The goal is a band gap of 1.51 eV for Ta3VO10 (Pm), within 0.01 eV. We look for the strain along [010] under uniaxial stress that gives it. The runs use PBE in GPAW. The catch is that runs exist for -3, -2, -1 and 0 % and for nothing in between.

At −3 %, the first run gives 1.56 eV. With the extreme setting yielding an excessive value in the first run, the remaining candidates all lie on a single side. The subsequent calculation at −2 % returns 1.51 eV. This is close enough to 1.51 eV. We are done, after two runs.